Calculations with LDA in Quantum ESPRESSO determine which biaxial strain in the (111) plane brings the strain normal to the plane of Mg2AgAu (Heusler) to 2.248 %, within 0.200 %. For this search, runs are limited to -3, -1.5, +1.5 and +3 %.

Starting point: +1.5 %, with a result of −0.930 %. The current value is too low. Since a crystal that is stretched in a plane usually gets thinner across it, the next run moves to −1.5 %, which gives 0.986 %. Fitting a straight line to the last two results puts the target near −3.5 %. The run is made at −3 %, the nearest available setting, and gives 2.115 %. This meets the target of 2.248 % within the tolerance, and the search is complete after three runs.